The target was a band gap of 1.470 eV, within 0.100 eV, and the candidates were 11 crystals of three elements. I calculated them one at a time with r2SCAN in VASP 6.6.1. I used structures that had been relaxed beforehand with PBE.

The table below gives the known mean atomic mass of each candidate.

| candidate | mean atomic mass (u) |
|---|---|
| Cu3AgPt (R3m) | 98.7 |
| K5AgS3 (P-62m) | 44.4 |
| W3SO12 (Pmmm) | 48.5 |
| Zn3CdTe4 (P3m1) | 102.4 |
| SnPbO2 (R3m) | 89.5 |
| Mn3Ni3Sn2 (Pm) | 72.3 |
| Zn2AlPt3 (P4/mmm) | 123.8 |
| Ti2SnO6 (C222) | 34.5 |
| TiSiO4 (Pmma) | 23.3 |
| NbTeS (F-43m) | 84.2 |
| SiSn3O8 (P3m1) | 42.7 |

Among crystals of three elements, earlier results showed mean atomic mass and band gap mostly moving in opposite directions: a higher mean atomic mass usually meant a smaller band gap. This guided the choice. The search began with W3SO12, for which I got 0.000 eV. Since the value was too low, I went for TiSiO4, with a lower mean atomic mass of 23.3 u. It came out at 3.697 eV. Joining the last two results with a straight line gave about 38.5 u for the mean atomic mass needed. I picked Ti2SnO6 (34.5 u), the nearest one left, and got 3.894 eV. The step to Ti2SnO6 led away from the target, against expectation, so the mean atomic mass did not tell the whole story. The search continued. Since the value was too high, I went for K5AgS3, with a higher mean atomic mass of 44.4 u. It came out at 1.497 eV. That matched the target of 1.470 eV within the tolerance, which made this crystal the answer.